Problem: find the biaxial strain in the (001) plane for which the calculated volume per atom of YScGa2O6 (P2_1/c) lies within 0.01 Å³ of 11.42 Å³. Method: PBEsol, in VASP. Only the following settings are available for runs: -3, -2, -1 and 0 %.

The run at 0 % comes first and gives 11.65 Å³.

At this stage the value is too high. Physics helps with the next step: stretching a crystal usually gives it more volume. We therefore choose −2 %, which gives 11.49 Å³.

From a straight line through the last two points we estimate −2.9 %. The closest setting available is −3 %, giving 11.42 Å³.

Since this is within the tolerance, the search is finished after three runs.

The following table gathers each run mentioned above, arranged in the order in which it was made.

```
strain (%)  volume per atom (Å³)
0                          11.65
−2                         11.49
−3                         11.42
```